The search seeks, among 13 crystals that contain titanium, one with a formation energy of -3.3785 eV/atom to within 0.1000 eV/atom, calculating each candidate in turn with PBE in GPAW. The table lists the known mean atomic mass of every candidate.

| candidate | structure | mean atomic mass (u) |
|---|---|---|
| BaSrTi2O6 | Imm2 | 42 |
| HfTi2MoN4 | P3m1 | 53 |
| ZrTiGe2 | Pmma | 71 |
| ZrTiPb2O6 | Pmm2 | 65 |
| Ti5TaC4 | P3m1 | 47 |
| Hf3TiCN3 | P4mm | 80 |
| TiNbN2 | P-3m1 | 42 |
| TiTa3Si4 | Pm-3m | 88 |
| Y2TiO5 | Cmcm | 38 |
| TiAl2PbO6 | I-42m | 41 |
| HfTiO2 | P-6 | 65 |
| ZrTiS4 | P-4m2 | 45 |
| TiTaSi2Ge2 | F222 | 72 |

Among crystals that contain titanium, a higher mean atomic mass has mostly gone with a higher formation energy in earlier results. The choice of candidates follows this rule.

The first candidate, TiNbN2, gives a formation energy of -1.2040 eV/atom. The value is too high. Y2TiO5 is calculated next, because its mean atomic mass of 38 u is lower. The result is -3.3669 eV/atom. This meets the target of -3.3785 eV/atom within the tolerance, so the crystal is the one looked for.